The aim of this search is to find the biaxial strain in the (0001) plane at which the minimum direct gap of Li2TaNbS6 (R3) reaches 1.07 eV, within 0.01 eV. The question is answered with RPBE calculations in ABINIT. The crystal structures used here had been relaxed beforehand with PBE. Runs can be carried out only at -2, -1, 0, +1 and +2 %, so the answer has to be found among these settings.

As a starting point, a run at 0 % yields 0.99 eV.

This is too low, and a single run does not show which way the setting should move, so a second run is made at +2 %. It gives 1.06 eV. The value now agrees with the target of 1.07 eV within the tolerance, and the search is complete after two runs.